## Search over pressure for a set density of SrPbP (P-6m2)

Aim: find the pressure at which SrPbP (P-6m2) has a density of 6.86 g/cm³ (tolerance 0.04 g/cm³). Method: PBE, run in VASP. Calculations are limited to the settings 0, 2, 4 and 6 GPa.

First run at 0 GPa: 6.02 g/cm³. As the value is too low and pressure raises the density, the search moves to 2 GPa. This gives 6.33 g/cm³. A straight line through the last two runs reaches the target at about 5.4 GPa. Nearest available setting is 6 GPa, which gives 6.87 g/cm³. This meets the target. Setting 6 GPa, result 6.87 g/cm³, after three runs.